Worked example: which thickness of a film with (010) faces yields the wanted mean nearest-neighbour distance for TaWSi4 (Cmmm)

The task is to find the thickness of a film with (010) faces that brings the mean nearest-neighbour distance of TaWSi4 (Cmmm) to 2.5024 Å, within 0.0040 Å. Each run is a calculation with PBEsol in the unnamed code. Runs are possible only at the settings 4, 8, 12 and 15.9 Å.

Start with a run at 12 Å. This gives 2.5593 Å.

The value exceeds the target. We do not yet know the direction of change, so a second run is made at 15.9 Å. The result is 2.5747 Å.

We moved away from the target. The next setting, 4 Å, lies on the other side. There we get 2.4999 Å.

This lies within the tolerance, so we are done.

The next table summarizes the runs described so far. They are listed in the order in which they were carried out.

\begin{tabular}{lr}
\hline
thickness (Å) & mean nearest-neighbour distance (Å) \\
\hline
12 & 2.5593 \\
15.9 & 2.5747 \\
4 & 2.4999 \\
\hline
\end{tabular}